Our question is simple to state: what strain along [0001] under uniaxial stress brings the electronic permittivity of Ge3N4 (P6_3/m) to 5.33, to within 0.01? Calculations with PBE in the unnamed plane-wave code will tell us. Runs are available at -1.6, -0.8, 0, +0.8 and +1.6 % and at no other settings.

Our starting point is 0 %, which gives 5.26. The value is below the target, but a single run does not show the direction. A second run at −1.6 % gives 5.20. From a linear estimate through the last two runs we get about +1.87 %, so we run at the nearest available setting, +1.6 %. It gives 5.33. This lies within the tolerance, so we are done.